**Tuning the mean nearest-neighbour distance of YSc3InN5 (Cm) by biaxial strain in the (010) plane**

Here we look for the biaxial strain in the (010) plane at which the mean nearest-neighbour distance of YSc3InN5 (Cm) equals 2.2310 Å, within 0.0010 Å, based on PBEsol calculations in VASP 6.6.1. Runs are available only at the following settings: -1.5, -1, -0.5 and 0 %.

The search starts at 0 %, which gives 2.2438 Å.

So far the result is too high. It is known that stretching a crystal usually moves its atoms apart, which points the search toward -1 %. That run gives 2.2315 Å.

That falls within the tolerance, which completes the search in two runs.